### Adjusting biaxial strain in the (001) plane to set the mean nearest-neighbour distance of GeSnPb6 (P-42m)

The question is at which biaxial strain in the (001) plane the mean nearest-neighbour distance of GeSnPb6 (P-42m) equals 2.914 Å, to within 0.001 Å. It is answered by PBE calculations carried out in SIESTA 5.4.2. Runs are available only at the following settings: -0.75, 0, +0.75 and +1.5 %.

First run: setting 0 %, result 2.919 Å. Because stretching a crystal usually moves its atoms apart, and the value obtained so far is too high, the search moves to -0.75 %. This run gives 2.914 Å. This is within the tolerance, and the search ends.